Screening of elemental crystals by product of resistivity and mean free path

Among 8 elemental crystals, one with a product of resistivity and mean free path of 4.7 ×10⁻¹⁶ Ω m², within 0.4 ×10⁻¹⁶ Ω m², was sought. Each candidate was calculated in turn with PBEsol in Quantum ESPRESSO 7.5. Each candidate's volume per atom, known from previous calculations, is shown in the table below.

\begin{tabular}{lrr}
\hline
candidate & structure & volume per atom (Å³) \\
\hline
Hf & fcc & 21.6 \\
Ag & hcp & 16.7 \\
Ga & Cmce & 19.0 \\
V & bcc & 12.9 \\
Ta & bcc & 17.6 \\
Cu & P6\_3/mmc & 11.3 \\
K & fcc & 70.9 \\
Ir & hcp & 14.1 \\
\hline
\end{tabular}

Previous results for elemental crystals indicated that the product of resistivity and mean free path mostly rose with the volume per atom, those with a larger volume per atom having a larger product of resistivity and mean free path. The search followed this.

First, Ga was calculated: 15.0 ×10⁻¹⁶ Ω m². The value was above the target. A smaller volume per atom was needed, and V, at 12.9 Å³, gave 3.4 ×10⁻¹⁶ Ω m². From the last two results, a linear estimate placed the target near a volume per atom of 13.6 Å³. The candidate closest to this, Ir with 14.1 Å³, gave 3.8 ×10⁻¹⁶ Ω m². Being too low, the result pointed to a larger volume per atom. Ag (16.7 Å³) was calculated next and gave 8.2 ×10⁻¹⁶ Ω m². No untried candidate was found with a volume per atom between 14.1 Å³ and 16.7 Å³, the range in which the results and the search rule placed the wanted crystal. The nearest value recorded was 3.8 ×10⁻¹⁶ Ω m², for Ir. The search was closed at that point.